Calculations with SevenNet-l3i5 in SevenNet were used to find, among 12 films that contain magnesium, one whose surface energy is 1.084 J/m², within 0.040 J/m². One candidate was calculated at a time.

The mean nearest-neighbour distance of each candidate is known from earlier calculations and is listed below.

| candidate | crystal structure | film | mean nearest-neighbour distance (Å) |
|---|---|---|---|
| Mg3ZnO4(110) | P4/mmm | 10.6 Å | 2.120 |
| MgTi2O5(001) | Cmcm | 5.0 Å | 1.825 |
| Mg2PCl(11-20) | P3m1 | 9.9 Å | 2.466 |
| MgZnO2(11-20) | P3m1 | 6.6 Å | 1.930 |
| MgTe(10-10) | NiAs type | 7.2 Å | 2.952 |
| MgCdS2(110) | P4/mmm | 15.9 Å | 2.642 |
| MgSnPb4S6(110) | P2/m | 3.6 Å | 2.614 |
| Mg2SnO4(010) | Pbam | 9.8 Å | 1.991 |
| Mg2Si(111) | antifluorite | 14.6 Å | 2.725 |
| MgSi(010) | P-1 | 5.8 Å | 2.569 |
| MgFeB4(11-20) | P6/mmm | 4.5 Å | 1.908 |
| MgAlInO4(11-20) | R3m | 8.3 Å | 1.928 |

For films that contain magnesium, a larger mean nearest-neighbour distance has been found in earlier results to go mostly with a lower surface energy. The choice was guided by this.

1. First, MgTe(10-10) was calculated, with a result of 0.258 J/m².
2. To bring the result up, Mg2PCl(11-20) was taken next, as its mean nearest-neighbour distance of 2.466 Å is smaller. It gave 0.541 J/m².
3. Too low, so the search moved to a smaller mean nearest-neighbour distance, choosing Mg3ZnO4(110) at 2.120 Å. It gave 0.773 J/m².
4. Too low a result was obtained, and the next candidate, MgFeB4(11-20), was picked for its smaller mean nearest-neighbour distance of 1.908 Å. Its result is 2.039 J/m².
5. A straight line through the last two results puts the target at a mean nearest-neighbour distance of about 2.068 Å. Of the candidates left, Mg2SnO4(010) comes nearest (1.991 Å), and it gave 0.871 J/m².
6. A linear estimate from the last two results places the target at a mean nearest-neighbour distance of about 1.976 Å. The nearest remaining candidate is MgZnO2(11-20), at 1.930 Å, which gave 1.095 J/m².

This agrees with the target of 1.084 J/m² within the tolerance, and the search was concluded with this crystal. In total, six runs were made.